# The effective hole mass of crystals that contain aluminium: locating a target value

Calculations with PBEsol in GPAW are used to search 11 crystals that contain aluminium for one with an effective hole mass of 3.1 mₑ, within 0.1 mₑ. Only one candidate is calculated at a time. Earlier calculations provide the band gap for every candidate, as given in the following table.

| candidate | band gap (eV) |
|---|---|
| AlInCu2Te4 (I-4) | 0.56 |
| LuYAl2O6 (P4/mmm) | 2.90 |
| MgZn2Al3Sb3Te3 (Cm) | 1.42 |
| RbKAl2Cl8 (Cmmm) | 3.62 |
| Al2GaInSe5S (Pm) | 0.68 |
| Al3As2P (Cc) | 1.34 |
| Al2In2SeS3 (Pm) | 1.33 |
| LuYAl2O6 (P-3m1) | 3.47 |
| AlB2PN2 (P3m1) | 0.56 |
| Al2GaInSeS5 (Pm) | 0.84 |
| AlGaCdS4 (I-4) | 2.36 |

Earlier results for crystals that contain aluminium show that those with a larger band gap mostly have a larger effective hole mass. This is used to guide the choice of the next candidate.

The first candidate is MgZn2Al3Sb3Te3, and its effective hole mass is found to be 0.2 mₑ.

The value lies below the target. A candidate with a larger band gap is therefore needed, and LuYAl2O6 (P-3m1), with 3.47 eV, is calculated, giving 1.2 mₑ.

A value below the target calls for a crystal with a larger band gap. The choice falls on RbKAl2Cl8 (3.62 eV), which yields 3.1 mₑ.

This crystal is therefore the one sought, and the search is ended.